Which of the crystals of two elements meets a target band gap

To find a band gap of 8.131 eV, within 0.300 eV, among 14 crystals of two elements, we evaluate the candidates one at a time with MGGAC in VASP. The structures we use had previously been relaxed with a different method, HSE06+D3. The known mean atomic mass of the candidates is collected in the following table.

| candidate | structure | mean atomic mass (u) |
|---|---|---|
| NiO2 | CdI2 type | 30.23 |
| Te2C | Pbcn | 89.07 |
| InS | P6_3/mmc | 73.44 |
| CS2 | Pbcn | 25.38 |
| Se2C | Pnma | 56.65 |
| Te2C | Pnma | 89.07 |
| Se2C | Pbcn | 56.65 |
| HgI | I4/mmm | 163.75 |
| TiS3 | P2_1/m | 36.01 |
| CO2 | Pbcn | 14.67 |
| AlS | P6_3/mmc | 29.52 |
| SF6 | Im-3m | 20.86 |
| CS2 | Pnma | 25.38 |
| GaS | P6_3/mmc | 50.89 |

For crystals of two elements, earlier results link a higher mean atomic mass to a smaller band gap in most cases, and the search relies on this link.

First in line is NiO2, with a calculated band gap of 1.735 eV. Since the value is too low, the search moves to CO2, whose mean atomic mass is lower at 14.67 u. Its result is 7.888 eV. This crystal is the one the search looks for, so the search ends.